MS2 calculations in VASP, one candidate at a time, are used to find which of 10 crystals with the zinc-blende structure reaches a band gap of 3.6 eV within 0.1 eV. Each candidate's volume per atom, taken from earlier calculations, is listed in the table.

```
candidate,volume per atom (Å³)
InP,25.729
AlP,20.428
GaSb,28.492
BeO,6.809
BeS,14.209
GaP,20.162
InSb,34.704
BP,11.554
ScN,14.667
AlN,10.387
```

Earlier results for crystals with the zinc-blende structure show that a larger volume per atom mostly goes with a smaller band gap, which guides the choice.

1. The calculation begins with GaSb and yields 0.4 eV.
2. This is too low, so a crystal with a smaller volume per atom follows: ScN (14.667 Å³), giving 2.6 eV.
3. A linear estimate places the target near a volume per atom of 8.383 Å³. The closest remaining candidate, BeO at 6.809 Å³, yields 7.4 eV.
4. The linear estimate is a volume per atom of about 13.030 Å³. BeS, whose volume per atom is 14.209 Å³, comes nearest and gives 3.6 eV.

This is the crystal sought, found after four runs.